### A target Young's modulus among crystals of three elements

Which of 9 crystals of three elements has a Young's modulus of 51 GPa, within 2 GPa? I calculate the Young's modulus with PET-MAD-S 1.6+D3(BJ) in UPET 0.3.1, one candidate at a time.

The table shows the mean nearest-neighbour distance of the candidates, taken from earlier calculations.

| candidate | mean nearest-neighbour distance (Å) |
|---|---|
| Zn7Se2S5 (I-4m2) | 2.3444 |
| KNaSe (P4/nmm) | 3.0556 |
| HfSnI8 (P2) | 2.7772 |
| Mg3ZnI8 (P-3m1) | 2.8784 |
| NaLiSe (P4/nmm) | 2.7018 |
| Ga2HgS4 (Ama2) | 2.3049 |
| Hg4Te3Se (P-43m) | 2.7473 |
| MgSn2Br6 (P-31m) | 2.7558 |
| CdGeAs2 (I-42d) | 2.4848 |

I choose the next candidate using a trend from earlier results: in crystals of three elements, a larger mean nearest-neighbour distance mostly comes with a lower Young's modulus.

For HfSnI8, the first crystal I calculate, the result is 20 GPa.

The result lies below the target. Next I take CdGeAs2, with a smaller mean nearest-neighbour distance of 2.4848 Å, and obtain 77 GPa.

Fitting a straight line through the two latest results, I estimate a mean nearest-neighbour distance of about 2.6182 Å. No remaining crystal is closer than NaLiSe, with 2.7018 Å, which gives 50 GPa.

This is the crystal I was looking for, so the search ends here.